We want to find the biaxial strain in the (001) plane at which HfCoNiSi2 (Cccm) has a volume per atom of 13.599 Å³, to within 0.030 Å³. The calculations use r2SCAN in VASP. Calculations can be done at -1.2, 0, +1.2 and +2.4 % and at no other settings.

At 0 %, the first result is 13.156 Å³. The current value is too low. From physics, stretching a crystal usually gives it more volume, so the search moves on to +1.2 %. The result is 13.372 Å³. The last two runs, joined by a straight line, point to roughly +2.5 %. We take +2.4 %, the nearest option, which gives 13.600 Å³. That is within the tolerance, so the search ends here after three runs.

Here are all of these runs together, in the order in which we did them.

| strain (%) | volume per atom (Å³) |
|---|---|
| 0 | 13.156 |
| 1.2 | 13.372 |
| 2.4 | 13.600 |